# Finding the thickness of a film with (100) faces that gives Si5Ge2C3 (C2) a target mean nearest-neighbour distance

At which thickness of a film with (100) faces does the mean nearest-neighbour distance of Si5Ge2C3 (C2) reach 1.9783 Å, within 0.0030 Å? I answer this with PET-MAD-S 1.6 calculations in UPET. I could only run the calculations at 3.8, 7.6, 11.4 and 15.3 Å.

My first run is at 15.3 Å and yields 2.0021 Å.

At the extreme setting used first, the computed value is too high. The remaining settings lie on a single side, and 7.6 Å is taken next. It gives 1.9765 Å. This result is within the tolerance, which ends the search after two runs.